At which biaxial strain in its plane does the mean nearest-neighbour distance of WMoS4 (single layer) equal 2.4204 Å, within 0.0007 Å? The question is answered by GFN1-xTB calculations in tblite. Runs are restricted to the settings -1, -0.5, 0, +0.5 and +1 %.

At 0 %, the first run yields 2.4272 Å. At this stage the result was too high. It is known that stretching a crystal usually moves its atoms apart. Accordingly, the search moved to -0.5 %, where the calculated value was 2.4240 Å. The straight line through the two most recent points crosses the target at about -1.06 %. A run at -1 %, the nearest available setting, gives 2.4207 Å. This result lies within the tolerance, and the search ended.